Among 12 crystals that contain selenium, I'm looking for one whose minimum direct gap comes to 3.2 eV, within 0.1 eV. Method: HSE06@PBE in GPAW 26.7.0, one candidate per run. Before these calculations, the structures had been relaxed with PBE. Known mean atomic mass for all candidates:

| candidate | mean atomic mass (u) |
|---|---|
| Pb2TeSe (R-3m) | 155 |
| MgCd3Te2Se2 (P3m1) | 97 |
| NaGaSe2 (I4/mcm) | 63 |
| Cd5Te2Se3 (Imm2) | 105 |
| Mg2Zn2SeS3 (Amm2) | 44 |
| Cd2TeSe (R3m) | 108 |
| Cd6Te5Se (P31m) | 116 |
| Zn3Cd3Se2S4 (P3m1) | 68 |
| ZnCd3Se4 (P-43m) | 90 |
| CaPbSe2 (P4/mmm) | 101 |
| AlInHgTe2Se2 (C2) | 108 |
| Zn3Se2S (P3m1) | 64 |

Past results on crystals that contain selenium point one way. A higher mean atomic mass usually comes with a smaller minimum direct gap, and that helps decide what to try. Candidate 1 is Zn3Se2S, with a minimum direct gap of 2.3 eV. That's too low, so next is a crystal with a lower mean atomic mass: Mg2Zn2SeS3, at 44 u. It gives 3.1 eV. So this crystal is the one, and no further candidates need checking.